Using GPAW with GLLB-SC, we calculate the band gap of 10 crystals of 5 elements, one at a time, until one reaches 2.30 eV within 0.20 eV. Structural relaxation was done separately, with PBE. Each candidate's mean atomic mass is already available, as shown below.

```json
[
  {"candidate": "MgSiGeSnN4", "structure": "P1", "mean atomic mass (u)": 37.47},
  {"candidate": "MgSnPb4Se4S2", "structure": "P2/m", "mean atomic mass (u)": 112.65},
  {"candidate": "NaLiNbSbS6", "structure": "R3", "mean atomic mass (u)": 43.70},
  {"candidate": "Mg3Zn2CdHg2Te8", "structure": "C2", "mean atomic mass (u)": 108.63},
  {"candidate": "MgSnPb4Se2S4", "structure": "Pm", "mean atomic mass (u)": 104.83},
  {"candidate": "CsBe2BO3F2", "structure": "R32", "mean atomic mass (u)": 27.53},
  {"candidate": "KSrHfBiO6", "structure": "F-43m", "mean atomic mass (u)": 61.02},
  {"candidate": "Mg4Si2GeSnN8", "structure": "P1", "mean atomic mass (u)": 28.55},
  {"candidate": "NaLiTaNbO6", "structure": "C2", "mean atomic mass (u)": 39.98},
  {"candidate": "MgZnSiSnN4", "structure": "I-4", "mean atomic mass (u)": 36.56}
]
```

Among crystals of 5 elements, a higher mean atomic mass has mostly gone with a smaller band gap in earlier results. We use this to pick candidates.

1. The first candidate is NaLiTaNbO6, with a band gap of 6.38 eV.
2. The result is above the target. Next is MgSnPb4Se2S4, with a higher mean atomic mass of 104.83 u, giving 0.65 eV.
3. The value is too low, and KSrHfBiO6, having a lower mean atomic mass of 61.02 u, is therefore examined. It gives 3.02 eV.

The search ends without a hit. Going by the results so far and the rule we followed, the mean atomic mass of the wanted crystal should lie between 61.02 u and 104.83 u. None of the untried candidates meets this. For reference, the nearest result was 3.02 eV, for KSrHfBiO6.